For SrSb2O6 (P-31m), the thickness of a film with (10-11) faces is sought at which the mean nearest-neighbour distance equals 2.0447 Å within a tolerance of 0.0010 Å. The mean nearest-neighbour distance is calculated with MACE-MPA-0 using MACE. Calculations are available only at 3.5, 7, 10.5 and 14 Å.

The search begins at 7 Å, where the result is 2.0290 Å. The value lies below the target, but with only one point the direction in which to proceed is undetermined. A run at 14 Å gives 2.0526 Å. The target is now bracketed by the runs at 7 Å and 14 Å. A run at 10.5 Å, between these two settings, gives 2.0447 Å. This is within the tolerance of the target, and the search ends here.